Finding a crystal with the wanted minimum direct gap among crystals of space group P2_1/c

Out of 8 crystals of space group P2_1/c, I wanted one whose minimum direct gap came to 4.89 eV within 0.09 eV. I ran HSE06+D3 calculations in VASP 6.6.1, one candidate after another.

Values of volume per atom for all candidates were available from earlier calculations, as follows:

```
candidate  volume per atom (Å³)
H4C5                      9.533
AuCl3                    28.500
SiS2                     23.877
GeS2                     25.550
H4SeCN2                  13.050
MgH6C2                    8.302
SnS2                     29.360
H2C5S2N2                 13.454
```

In earlier results for crystals of space group P2_1/c, the minimum direct gap was mostly smaller when the volume per atom was larger, which I used to pick the next candidate.

The search began with H4C5, for which I got 4.10 eV. Since the value was too low, I went for MgH6C2, with a smaller volume per atom of 8.302 Å³. It came out at 4.89 eV. The result was within the tolerance, so the search among the crystals ended here after two runs.